To find the thickness of a film with (11-20) faces at which GeSe (R3m) has an electron affinity of 4.192 eV (within 0.010 eV), calculations were run with PBEsol using Quantum ESPRESSO 7.5. The settings covered by the runs are 3.9, 7.8, 11.7 and 15.7 Å. No other settings can be checked with this data.

The first setting tried is 3.9 Å, and the result is 4.025 eV. The search started at one end of the available settings. That first value is too low, so the remaining candidates all lie on one side, and 7.8 Å comes next. Its result is 4.187 eV. This is within the tolerance, and the search ends after two runs.